The aim was to find the biaxial strain in the (0001) plane for which Si3Sn2C (P3m1) has a density of 4.406 g/cm³, to a tolerance of 0.020 g/cm³. Calculations were carried out with LDA in CP2K 2026.2. Runs are available at 0, +1.5, +3 and +4.5 % and at no other settings.

We began at +4.5 %, which yielded 4.306 g/cm³. The next setting, +1.5 %, was selected on physical grounds: the value so far was too low, and stretching a crystal usually lowers its density. This run gave 4.516 g/cm³. A linear estimate based on the last two runs places the target near +3.1 %. We therefore calculated at +3 %, the closest available setting, and obtained 4.409 g/cm³. With this value inside the tolerance, the search was concluded.

The table below lists all runs described above in the order in which they were carried out.

| strain (%) | density (g/cm³) |
|---|---|
| 4.5 | 4.306 |
| 1.5 | 4.516 |
| 3 | 4.409 |